## Setting the density of Ba2CuAuAs2 (P-6m2) by pressure

This search determines the pressure that brings the density of Ba2CuAuAs2 (P-6m2) to 7.81 g/cm³ (tolerance 0.04 g/cm³). Each run is a PBEsol calculation in GPAW 26.7.0. Runs are available only at 0, 2, 4, 6 and 8 GPa.

The search starts at 0 GPa, where the value is 7.35 g/cm³.

Because pressure raises the density, a value that is too low calls for a move toward 4 GPa. That run gives 7.81 g/cm³. The result matches the target of 7.81 g/cm³ within the tolerance, so the search stops after two runs.